# Elastic constant C12 across crystals of space group R-3m: a targeted search

The question is which of 15 crystals of space group R-3m reaches an elastic constant C12 of 127.1 GPa to within 4.0 GPa. Candidates are calculated one after another with PET-MAD-S 1.6+D3(BJ) in UPET 0.3.1.

The candidates and their mean nearest-neighbour distance, as obtained in earlier calculations, are set out below.

```
candidate,mean nearest-neighbour distance (Å)
LiSbBr4,2.83
InP,2.38
V3Al3N8,1.86
MgCl2,2.50
CdPtBr6,2.52
NaYF4,2.25
BP,1.86
ScInS2,2.73
CaPbF4,2.39
Sb2Se3,2.83
Bi2Se3,2.89
BaHgCl2F2,2.40
YAlN2,2.19
LiLaBr4,3.00
Bi4Te3Se3,2.99
```

Among crystals of space group R-3m, earlier calculations indicate that a larger mean nearest-neighbour distance usually goes with a lower elastic constant C12, and the search is guided accordingly. Candidate 1: ScInS2. Result: 24.0 GPa. Below target. Next: V3Al3N8, smaller mean nearest-neighbour distance (1.86 Å). Result: 125.1 GPa. This crystal meets the target of 127.1 GPa, which concludes the search after two runs.